## Searching crystals of two elements for a given band gap

Out of 11 crystals of two elements, which one has a band gap of 2.90 eV, within 0.10 eV? We calculate band gap one candidate at a time with revPBE+D3(BJ) in GPAW.

From earlier calculations we already know the mean nearest-neighbour distance for every candidate. The table lists them.

| candidate | mean nearest-neighbour distance (Å) |
|---|---|
| SnSe2 (Pa-3) | 2.7225 |
| ZnSe (zinc blende) | 2.4371 |
| AlH3 (Fd-3m) | 1.7106 |
| GaAs (rock salt) | 2.6442 |
| ZnTe (zinc blende) | 2.6167 |
| AlP (wurtzite) | 2.3481 |
| CdTe (NiAs type) | 2.9985 |
| SnSe2 (P6_3/mmc) | 2.7931 |
| MgS (rock salt) | 2.5583 |
| AlH3 (R-3c) | 1.7082 |
| BP (wurtzite) | 1.9383 |

Earlier results for crystals of two elements show that those with a larger mean nearest-neighbour distance mostly have a smaller band gap. We can use that to guide the choice.

1. The first candidate is SnSe2 (Pa-3), which gives 0.00 eV.
2. Too low. Next is AlH3 (R-3c), whose mean nearest-neighbour distance is smaller at 1.7082 Å, and it gives 2.87 eV.

That's within the tolerance of the target, so we have found our crystal.